Looking among crystals of space group R-3c for a set band gap

The search covers 12 crystals of space group R-3c, looking for a band gap of 1.9 eV give or take 0.2 eV. Each candidate is calculated in turn, with PBEsol in the unnamed plane-wave code. Each candidate has a known formation energy from earlier calculations. They are as follows.

| candidate | formation energy (eV/atom) |
|---|---|
| ScBO3 | -3.09 |
| MgCO3 | -2.12 |
| AlBO3 | -2.79 |
| Na2F3 | -2.00 |
| LaGaO3 | -2.77 |
| ScInO3 | -2.49 |
| Zr3C | -0.43 |
| Ca3N2 | -0.87 |
| Lu2S3 | -2.05 |
| ScBiO3 | -2.36 |
| Na2Br3 | -1.17 |
| Na2Cl3 | -1.25 |

Among crystals of space group R-3c, a higher formation energy has mostly gone with a smaller band gap in earlier results. The search uses this as a guide, within crystals of space group R-3c.

The first candidate is AlBO3, with a band gap of 5.8 eV.

Above the target, so the search moves to a higher formation energy. Na2Cl3, with -1.25 eV/atom, gives 0.0 eV.

Linear estimate from the last two results: a formation energy of about -1.75 eV/atom. The closest remaining candidate is Na2F3, at -2.00 eV/atom. It gives 0.0 eV.

That is too low, so next comes a crystal with a lower formation energy: LaGaO3, at -2.77 eV/atom. It gives 3.7 eV.

On a linear estimate the target needs a formation energy of about -2.40 eV/atom. Among the remaining candidates, ScBiO3 is closest at -2.36 eV/atom. Its result is 2.0 eV.

The answer is ScBiO3, at 2.0 eV. Five runs were needed.